At which strain along [1-100] under uniaxial stress does the mean nearest-neighbour distance of Mg2ZnO3 (P-6m2) reach 2.015 Å, within 0.001 Å? Calculations with PBEsol in SIESTA 5.4.2 answer this question. At present, runs can be set up at -1.2, 0, +1.2 and +2.4 % only.

The search begins at 0 %, which gives 2.020 Å. Because stretching a crystal usually moves its atoms apart, a value that is too high calls for a move toward -1.2 %. The run there gives 2.014 Å. Since the result falls within the tolerance of the target, the search ends. For exactly 2.015 Å, interpolation between the runs suggests a setting of about -1.00 %.